Our question is simple to state: what biaxial strain in the (0001) plane brings the mean nearest-neighbour distance of WC (R3m) to 2.160 Å, to within 0.001 Å? Calculations with vdW-DF-C09 in SIESTA 5.4.2 will tell us. Runs are available at -3.6, -2.4, -1.2 and 0 % and at no other settings.

The first run, at 0 %, gives 2.183 Å. A value that is too high can be corrected with some basic physics: stretching a crystal usually moves its atoms apart. So we move to -2.4 %. This gives 2.168 Å. A straight line through the last two runs reaches the target at about -3.7 %. The nearest available setting is -3.6 %, which gives 2.160 Å. That result is close enough to 2.160 Å, and we can stop.